This part searches for a value of the strain along [001] under uniaxial stress that brings the static permittivity of PbTiO3 (P4mm) to 33.96. Results within 0.10 count as a match. The method is PBE, and the program is VASP 6.6.1. Runs are possible only at the following settings: -0.8, 0, +0.8 and +1.6 %.

The search begins at +0.8 %. Here the result is 31.96. So far the value is too low. A single run cannot show the direction. The next run is at +1.6 %. It gives 31.08. The last two runs define a straight line. This line reaches the target at roughly −1.02 %. The run at the nearest setting, −0.8 %, gives 33.99. This is within the tolerance. The search is complete.